Our question concerns AlCuO2 (R-3m): which strain along [11-20] under uniaxial stress yields a volume per atom of 10.02 Å³ within 0.01 Å³? We proceed by running PBEsol calculations in VASP 6.6.1. Since calculations could be done at -0.75, 0, +0.75 and +1.5 % only, the question must be answered among these values.

A first calculation at 0 % yields 9.93 Å³. With the value too low, the relevant fact is that stretching a crystal usually gives it more volume. Accordingly the next run uses +1.5 %, giving 10.02 Å³. We have thus reached 10.02 Å³ within the tolerance, and the search finishes here.